The study searches 10 point defects in crystals that contain sulfur for one with a change in volume per atom of -2.1 %, within 0.1 %. We compute the change in volume per atom for one candidate after another, using r2SCAN+rVV10 in VASP.

Each candidate already has a calculated distance to the site's neighbours, shown in the table.

\begin{tabular}{lrrr}
\hline
candidate & crystal structure & defect & mean distance to neighbours (Å) \\
\hline
NbW2SnS8 & P-6m2 & P-doped, cell of 36 atoms & 2.45 \\
TiMoSe2S2 & P3m1 & As-doped, cell of 24 atoms & 2.53 \\
Lu4P2S3 & P-6m2 & Ge-doped, cell of 27 atoms & 3.10 \\
CdCu2GeS4 & Pmn2\_1 & 6.25\% Br & 2.65 \\
TiSn2S6 & C2/m & Bi-doped, cell of 27 atoms & 2.69 \\
SnS2 & CdI2 type & Ni-doped, cell of 27 atoms & 2.33 \\
WSeS & P-6m2 & Sb-doped, cell of 24 atoms & 2.74 \\
VPtS4 & P-3m1 & Sb-doped, cell of 24 atoms & 2.50 \\
Gd2SO2 & P-3m1 & 8.33\% N & 2.35 \\
TiMoSeS3 & P3m1 & In-doped, cell of 24 atoms & 2.58 \\
\hline
\end{tabular}

The search draws on earlier results for point defects in crystals that contain sulfur, in which the change in volume per atom is mostly larger where the distance to the site's neighbours is larger. For Ge-doped Lu4P2S3, the first candidate, we obtain a change in volume per atom of 1.1 %. The result exceeds the target. We therefore pick As-doped TiMoSe2S2, whose distance to the site's neighbours is smaller at 2.53 Å, and obtain 0.0 %. Too high. The next candidate, Ni-doped SnS2, has a smaller distance to the site's neighbours (2.33 Å) and yields -2.1 %. With this result the search finds its crystal and stops after three runs.